**Which pressure yields the wanted lattice parameter a in W3Mo5N8 (P-6m2)**

At what pressure does the lattice parameter a of W3Mo5N8 (P-6m2) reach 2.833 Å, within 0.002 Å? Calculations with r2SCAN in VASP 6.6.1 answer this. Only 0, 5, 10 and 20 GPa are open to calculation.

The first setting tried is 0 GPa. It yields 2.848 Å.

Current value: too high. Because pressure usually shortens the lattice parameters, we move to 10 GPa. Result: 2.822 Å.

A linear estimate from the last two points gives about 5.8 GPa. We run the closest available setting, 5 GPa, and get 2.834 Å.

That is within the tolerance, so no further run is needed. Total: three runs.

The following table gathers the runs above in the order made.

```
pressure (GPa)  a (Å)
0               2.848
10              2.822
5               2.834
```